# Matching a target volume per atom of BaCdSb2 (I4/mmm) through adjustment of the biaxial strain in the (001) plane

Calculations with r2SCAN in VASP are used to find the biaxial strain in the (001) plane at which the volume per atom of BaCdSb2 (I4/mmm) matches 31.866 Å³, with a tolerance of 0.090 Å³. Runs were possible at -4.5, -3, -1.5 and 0 % only, and the discussion below is confined to these settings.

As a starting point, the calculation at 0 % gives 32.498 Å³.
At -1.5 %, the calculation gives 31.905 Å³. This setting was selected because the preceding value was too high and because stretching a crystal usually gives it more volume.
With this result, the target of 31.866 Å³ is met within the tolerance, and the search concludes after two runs.